In this protocol the share of In replaced by Sc is varied until the lattice parameter c of Al2GaInP4 (Pm), calculated with LDA in Quantum ESPRESSO, matches 6.81 Å within 0.01 Å. The setup permits computations at 0, 33.3, 66.7 and 100 %, and no further settings are included in the series.

A first calculation at 33.3 % gives a value of 6.78 Å. Because the value is too low and the direction of the change is not yet known, a second calculation is carried out at 66.7 %, giving 6.81 Å. The target of 6.81 Å is thus met within the tolerance, which concludes the search.